Finding the share of Te replaced by Se at which Te (P3_121) reaches a set band gap

At which share of Te replaced by Se does the band gap of Te (P3_121) reach 0.999 eV, within 0.040 eV? I answer this with PBE calculations in VASP 6.6.1. In this workflow I am limited to the settings 0, 33.3, 66.7, 83.3 and 100 %.

I start at 33.3 %, which gives 0.367 eV. The value is below the target. With a single run I cannot tell which direction raises it, so I try 83.3 % next and get 0.780 eV. The last step went the right way but not far enough, so I run further on at 100 %. It gives 1.026 eV. The value is within the tolerance, which completes the search in three runs. By interpolation between runs, the setting for exactly 0.999 eV is about 98.2 %.